Data on InAs (wurtzite): mean nearest-neighbour distance versus biaxial strain in the (0001) plane

The search described below seeks the biaxial strain in the (0001) plane at which InAs (wurtzite) has a mean nearest-neighbour distance of 2.5992 Å, within 0.0020 Å, with every run done with GFN1-xTB in tblite. Runs are available at -3, -1.5, 0, +1.5 and +3 % and at no other settings, which means the setting in question can only be one of these.

The first run, at −1.5 %, gives 2.6152 Å.

It is known that stretching a crystal usually moves its atoms apart. With the current value too high, this pointed the search toward −3 %, and the run there gave 2.5997 Å.

This lies within the tolerance, so the search ends here after two runs.